The task is to determine at which biaxial strain in the (0001) plane the volume per atom of InAgO2 (R-3m) comes to 14.399 Å³ within 0.020 Å³. Each run is a PBEsol calculation in GPAW 26.7.0. In this exercise the calculations can be carried out only at the settings -1, -0.5, 0, +0.5 and +1 %, so the answer must be chosen from among these values.

At 0 %, the starting point, the result is 14.602 Å³. At this stage the value is too high. It is known that stretching a crystal usually gives it more volume, and so the setting -1 % should bring the value closer to the target. The run gives 14.395 Å³. This falls within the tolerance, and with it the search ends after two runs in all.